PBEsol+D3 calculations in GPAW 26.7.0, one candidate at a time, are used to find which of 13 crystals of three elements reaches a minimum optical phonon frequency of 23.86 cm⁻¹ within 3.00 cm⁻¹.

The volume per atom of each candidate is known from earlier calculations, as listed below.

| candidate | structure | volume per atom (Å³) |
|---|---|---|
| In2BiAs | P-4m2 | 31.9 |
| Al3AsP2 | P3m1 | 21.0 |
| GaAlAs2 | P-4m2 | 22.6 |
| GaInS2 | R3m | 22.7 |
| NaBeSb | P6_3/mmc | 21.9 |
| Zn3Te2Se | I-4m2 | 25.2 |
| Cd2SeS | P-6m2 | 20.8 |
| GaInSe2 | R3m | 25.6 |
| Ga2SeS | P-6m2 | 22.4 |
| GaAlP2 | P-4m2 | 20.3 |
| AlSbAs2 | P-4m2 | 26.8 |
| GaBP2 | R3m | 15.7 |
| Ga2AsP | P3m1 | 21.4 |

Earlier results for crystals of three elements show that a larger volume per atom mostly goes with a lower minimum optical phonon frequency, which guides the choice.

The calculation begins with GaAlP2 and yields 111.57 cm⁻¹. Since the value lies above the target, we turn to In2BiAs, whose volume per atom is larger at 31.9 Å³. It gives 26.35 cm⁻¹. With this result, the crystal matching 23.86 cm⁻¹ is found.